Matching a target degree of spin polarisation near the Fermi level within crystals that contain rhenium

Question: which of the 13 crystals that contain rhenium reaches a degree of spin polarisation near the Fermi level of 37.7 %, within 3.0 %? It is answered by calculating one candidate at a time with PBE in Quantum ESPRESSO. Each candidate's mean atomic mass is listed here:

```
candidate   structure  mean atomic mass (u)
YFe2ReSi2        Cmmm                  73.8
FeNiPtRe         Pmmm                 124.0
Ba2MnReSb4      I-4m2                 125.4
Sr2MnReSb4      I-4m2                 112.9
FeCoNiRe         Pmmm                  89.9
Ba2InReO6       Fm-3m                  67.2
BaSrMgReO6      F-43m                  53.1
FeRe2SnC       P4/mmm                 111.8
CoRePb2O6        I4/m                  75.6
Sr2MnRePb4      I-4m2                 155.6
Sr2ZnReO6       Fm-3m                  52.3
FeCuRe2          Pmm2                 123.0
Sr2MnReBi4      I-4m2                 156.5
```

Guide for the choice: in earlier results for crystals that contain rhenium, the degree of spin polarisation near the Fermi level is mostly lower where the mean atomic mass is higher.

First comes Sr2ZnReO6. Its degree of spin polarisation near the Fermi level is 91.9 %.

The result lies above the target, so FeRe2SnC, whose mean atomic mass is higher at 111.8 u, is tried. It gives 38.3 %.

FeRe2SnC meets the target with 38.3 %, after two runs.